Cu2AgAu3Sn2 (Pm): locating the biaxial strain in the (001) plane that yields a chosen volume per atom

The aim is to find the biaxial strain in the (001) plane that brings the volume per atom of Cu2AgAu3Sn2 (Pm) to 18.91 Å³, within a tolerance of 0.02 Å³. The calculations are carried out with PBE in VASP. It should be recorded that runs were possible at -3, -1.5, 0, +1.5 and +3 % and at no other settings.

Starting at 0 %, the calculation yielded 18.71 Å³. Given that stretching a crystal usually gives it more volume, a value that is too low indicates on which side the next setting should lie. Accordingly, +1.5 % was chosen and gave 18.82 Å³.

A straight line through the last two runs reaches the target at about +2.7 %. The nearest available setting, +3 %, gave 18.90 Å³. The result at +3 %, 18.90 Å³, falls within the tolerance. The target of 18.91 Å³ was thus met after three runs.